Finding the share of Cl replaced by Br that gives NaCl (rock salt) the lattice parameter a we want

We now use UPET 0.3.1 and PET-OMAD-S to find out at what share of Cl replaced by Br the lattice parameter a of NaCl (rock salt) comes to 5.86 Å, allowing a tolerance of 0.02 Å. Runs are possible at 0, 25, 50, 75 and 100 %, and at no other settings in between or beyond these.

Starting at 100 %, we obtain 5.93 Å. Our first run sat at one end of the range of settings, and the value it gave was too high. The only way forward is towards the other end, so we try 50 % next and obtain 5.78 Å. Fitting a straight line to the last two runs puts the target at about 77 %. Running at the nearest available setting, 75 %, we obtain 5.86 Å. This is within the tolerance, so the search ends here.